Using the unnamed code with PBE, I looked for the share of Na replaced by Li at which the maximum zone-centre vibration frequency of NaBiS2 (R-3m) came to 255 cm⁻¹, allowing a deviation of 1 cm⁻¹. Runs were possible at 0, 33.3, 66.7 and 100 % and at no other settings.

The first run, at 100 %, gave 257 cm⁻¹. The result from the first run, made at an end setting, was too high. Because no setting existed past that end, the search could only continue in one direction, and 66.7 % gave 252 cm⁻¹. The target of 255 cm⁻¹ could not be reached with the available settings. It sat between the results for the adjacent settings 66.7 % and 100 %, neither of which was within the tolerance. 100 % was the closer one, at 257 cm⁻¹, and linear interpolation suggested about 87 %.